We want the thickness of a film with (110) faces at which CdS (zinc blende) has a minimum direct gap of 1.73 eV, give or take 0.02 eV. The runs below use PBE in SIESTA. Only the following settings are available for the runs: 6.3, 10.5, 14.6 and 18.8 Å.

I started at 18.8 Å, which gives 1.48 eV. Too low on the first try, and that try was already at one end of the range. So the remaining candidates all lie on one side, and the next run uses 10.5 Å, giving 1.72 eV. The result is within the tolerance around the target, which ends the search after two runs.